Search among 14 crystals of space group Cmmm that contain carbon for a density of 9.1 g/cm³ within 0.4 g/cm³, calculating one candidate at a time with r2SCAN in the unnamed code.

Candidates and their known mean atomic mass:

\begin{tabular}{lr}
\hline
candidate & mean atomic mass (u) \\
\hline
W4C3 & 110.20 \\
MgBeC4 & 13.56 \\
Hf3CN2 & 95.92 \\
Ta3VC4 & 80.23 \\
ZrHf3C4 & 84.34 \\
ZrTi3C4 & 35.36 \\
Zr3VC4 & 46.58 \\
ZrTa3C4 & 85.26 \\
Zr3NbC4 & 51.83 \\
Ti4C3O & 30.44 \\
Si2SnCO8 & 26.24 \\
BaMgC4 & 34.95 \\
V4C3 & 34.26 \\
Mo4C3 & 59.98 \\
\hline
\end{tabular}

For crystals of space group Cmmm that contain carbon, earlier results link a higher mean atomic mass mostly to a higher density, which guides the next choice. First candidate: ZrTa3C4, density 12.3 g/cm³. The result is too high, so Mo4C3 follows, its mean atomic mass lower at 59.98 u. Result 8.9 g/cm³. This is the crystal sought, found after two runs.